This search looks for the pressure that brings the volume per atom of ZrHfNb2Si4 (Pmmm) to 16.0 Å³ within 0.1 Å³, using UPET 0.3.1 with PET-OMat-S. You can choose from 0, 3, 6 and 9 GPa. Other settings cannot be run.

The first run, at 0 GPa, gives 17.0 Å³. The current result is too high. It is known that pressure lowers the volume per atom, so the search continues with 3 GPa. This gives 16.6 Å³. That moved in the right direction, though not far enough. The next run is at 6 GPa, further on, and gives 16.3 Å³. The last two results, joined by a straight line, point to about 9.0 GPa. Running at the nearest available setting, 9 GPa, gives 16.0 Å³. Since the value is within the tolerance, the workflow stops at this point.